Search among aluminium vacancies for a target defect formation energy

Which of 10 aluminium vacancies has a defect formation energy of 2.433 eV, within 0.200 eV? I calculated the defect formation energy with PBE in VASP 6.6.1, one candidate at a time.

Earlier calculations give the outward shift of the neighbours of all candidates, as listed below.

\begin{tabular}{lrrr}
\hline
candidate & crystal structure & defect & mean outward shift of neighbours (Å) \\
\hline
CrAl3O6 & R3 & Al vacancy (site 1 of 3), cell of 39 atoms & 0.172 \\
HfNbAlC & P-3m1 & Al vacancy, cell of 31 atoms & -0.009 \\
Al2InP3 & P3m1 & Al vacancy (site 2 of 2), cell of 23 atoms & 0.064 \\
Al6Co2Ni3Ir & I4/mmm & Al vacancy (14-fold site), cell of 23 atoms & -0.026 \\
HfNb3Al2C2 & P3m1 & Al vacancy (next to 6 Al and 6 Nb), cell of 31 atoms & -0.017 \\
Al10CuPt4 & I4/mmm & Al vacancy (site 1 of 3), cell of 29 atoms & 0.022 \\
Al2GaN3 & P3m1 & Al vacancy (site 2 of 4), cell of 47 atoms & 0.217 \\
Al6SbAs5 & P3m1 & Al vacancy (site 4 of 6), cell of 35 atoms & -0.248 \\
ScAlO3 & C2/m & Al vacancy, cell of 29 atoms & 0.205 \\
YScAlN3 & P3m1 & Al vacancy, cell of 23 atoms & 0.143 \\
\hline
\end{tabular}

Among aluminium vacancies, earlier results show that those with a larger outward shift of the neighbours mostly have a higher defect formation energy. I used this to guide the choice. I started with the Al vacancy in CrAl3O6, which gives 7.050 eV. That is too high, so I turned next to a crystal with a smaller outward shift of the neighbours: the Al vacancy in Al6Co2Ni3Ir, whose outward shift of the neighbours is -0.026 Å. It gives 2.555 eV. So this is the crystal that the search was meant to find, reached after two runs.